This search uses PBE+D3(BJ) in CP2K to find the pressure at which AlGa2Sb3 (Imm2) reaches a volume per atom of 28.017 Å³ within 0.100 Å³. Runs were not possible at arbitrary settings. We could use 0, 1.5, 3, 4.5 and 6 GPa and no others.

We begin at 0 GPa and obtain 29.228 Å³. The result so far is too high. Since pressure lowers the volume per atom, the next setting should lie on the side that corrects this, so we ran 3 GPa, which gave 27.758 Å³.

The target lies between the results at 0 GPa and 3 GPa, so we next try 1.5 GPa, which lies between them. It gives 28.461 Å³. The search ends without a setting that meets the target. The target of 28.017 Å³ lies between the results for 1.5 GPa and 3 GPa, which are neighbouring settings, but neither result is within the tolerance. The closer of the two is 3 GPa, with 27.758 Å³. A straight line between the two results reaches the target at about 2.4 GPa.